Matching a target shear modulus among crystals of space group Pmm2

The question was which of 13 crystals of space group Pmm2 had a shear modulus of 84.0 GPa, within 3.0 GPa. The shear modulus was calculated for one candidate at a time with PET-OMat-S in UPET. The volume per atom of each candidate, known from earlier calculations, was as follows.

| candidate | volume per atom (Å³) |
|---|---|
| TiNbSi2 | 15.5 |
| YHfNbAl | 21.7 |
| MgCuSeS | 22.0 |
| Ag2Pt2WMo3 | 15.8 |
| MnCoNi2 | 11.2 |
| Ni6MoSn | 12.3 |
| Ni5PdSn2 | 13.6 |
| PtIrWMo | 15.2 |
| Co4Ni3Cu5 | 11.2 |
| ZnFeNiAu | 13.8 |
| NiPdSiGe | 13.9 |
| Ti2TaNbSi2Ge2 | 16.0 |
| Co2NiCuPt2 | 12.8 |

Among crystals of space group Pmm2, a larger volume per atom had mostly gone with a lower shear modulus in earlier results. The choice was guided by this.

First, Ag2Pt2WMo3 was taken, giving a shear modulus of 59.9 GPa. Too low. The search moved to a smaller volume per atom and chose Ni5PdSn2, at 13.6 Å³, which gave 51.0 GPa. Against expectation, Ni5PdSn2 moved the result away from the target, showing that the volume per atom did not settle the matter. To raise the value, MnCoNi2 was calculated next, its volume per atom being 11.2 Å³ and thus smaller. The result was 83.3 GPa. As this crystal met the target of 84.0 GPa, it was taken as the result of the search.